Which of 13 crystals that contain copper has a bulk modulus of 79.59 GPa, within 4.00 GPa? We calculate the bulk modulus for one candidate at a time, with PET-MAD-S 1.6 in UPET.

Below is the volume per atom of each candidate, as found in earlier calculations.

```
candidate,structure,volume per atom (Å³)
Cu2AuAsTe4,P-42m,28.19
AlGaCu,Fmmm,14.69
Al3Cu4Ag3,P3m1,14.48
Cu2HgSiSe2S2,Fmm2,20.87
Ca2Cu2AsP,P-6m2,19.07
AlCuTe2,R3m,27.53
Zn2Cu2SiSn3P8,C2,20.96
CdCu2SnSe2S2,P1,22.82
CuScO2,R-3m,12.70
In2CuBiSe2,I-4m2,28.74
CuAg2Sn,Pmm2,17.29
AlCuW2O8,C2/c,10.41
YSc3Cu4,Im-3m,17.97
```

Earlier results hold a useful hint for crystals that contain copper. Those with a larger volume per atom tend to have a lower bulk modulus. So the volume per atom guides the search.

We begin with AlCuTe2 and obtain 50.60 GPa.

The result is too low. A crystal with a smaller volume per atom should help. We choose Zn2Cu2SiSn3P8, at 20.96 Å³, and get 73.25 GPa.

Linear estimate puts the volume per atom at about 19.12 Å³, so Ca2Cu2AsP (19.07 Å³) is next. It gives 69.18 GPa.

The rule of thumb did not work for Ca2Cu2AsP. Its result lies further from the target. The volume per atom is only part of the story. We go on. A result below the target was obtained, so CuAg2Sn was selected, having a smaller volume per atom of 17.29 Å³. The calculation gave 90.59 GPa.

The straight line through the last two results reaches the target at a volume per atom of about 18.20 Å³, and YSc3Cu4 (17.97 Å³) is closest among those left. It gives 79.72 GPa.

It is within the tolerance, so the search ends with this crystal.